Among 11 crystals of space group R3m that contain copper, we seek a density of 4.20 g/cm³, allowing a deviation of 0.10 g/cm³. Calculations with PET-OMat-S in UPET 0.3.1 proceed one candidate at a time.

The following table lists the mean atomic mass of each candidate, which is known beforehand.

```
candidate	mean atomic mass (u)
VCu3Se3S	63.8
TaCu3Se3S	80.1
CuPdSiGe3	69.3
NbCu3Se3S	69.1
Mg4Cu4Se3S5	46.8
Li4CuAgSb2	55.3
CoCuAg2	84.6
Al5NiCu	36.7
Al2NiCu4Ag	59.3
Li4In2CoCu	47.5
CoCu3N	52.7
```

Among crystals of space group R3m that contain copper, a higher mean atomic mass mostly goes with a higher density, as earlier results show. The search uses this relation to choose its candidates. We take CuPdSiGe3 first and obtain a density of 6.62 g/cm³. Too high a value calls for a lower mean atomic mass. With 47.5 u, Li4In2CoCu fits, and its calculation yields 5.15 g/cm³. The value lies above the target. We therefore choose Al5NiCu, with a lower mean atomic mass of 36.7 u, and obtain 4.22 g/cm³. Here the result agrees with the target of 4.20 g/cm³, which identifies this crystal as the one sought.